## Tuning the biaxial strain in the (001) plane to reach a chosen density in CdFeTe2 (P-4m2)

Take CdFeTe2 (P-4m2). We change its biaxial strain in the (001) plane until the density is 5.54 g/cm³, within 0.01 g/cm³. The calculations are PBE, done in VASP. Nothing between the listed points is computed. The available settings are 0, +1, +2 and +3 %.

We start at +1 %. The result is 5.56 g/cm³.

The value came out too high. What we know is that stretching a crystal usually lowers its density. So +3 % is the sensible next step. It gives 5.50 g/cm³.

Use the last two points for a linear estimate. That gives about +1.7 %. The available setting nearest to it is +2 %, with 5.53 g/cm³.

This is close enough to 5.54 g/cm³. We are done, after three runs.